The question is at which pressure the basal-plane product of resistivity and mean free path of Ba2N (R-3m) reaches 24.88 ×10⁻¹⁶ Ω m², within 0.20 ×10⁻¹⁶ Ω m². Calculations with r2SCAN in the unnamed plane-wave code answer it. Calculations are available only at 0, 0.5, 1 and 2 GPa.

The first setting tried is 0.5 GPa. The calculation gives 26.13 ×10⁻¹⁶ Ω m². This is too high. With one run, the right direction is unknown. The second run uses 2 GPa. Its result is 24.35 ×10⁻¹⁶ Ω m². Since the target lies between the results at 0.5 GPa and 2 GPa, the search moves to 1 GPa. This gives 25.34 ×10⁻¹⁶ Ω m². The settings 1 GPa and 2 GPa are neighbours. The target of 24.88 ×10⁻¹⁶ Ω m² lies between their results. Neither result is within the tolerance. The closer one comes from 1 GPa, with 25.34 ×10⁻¹⁶ Ω m². A straight line between the two results reaches the target at about 1.46 GPa.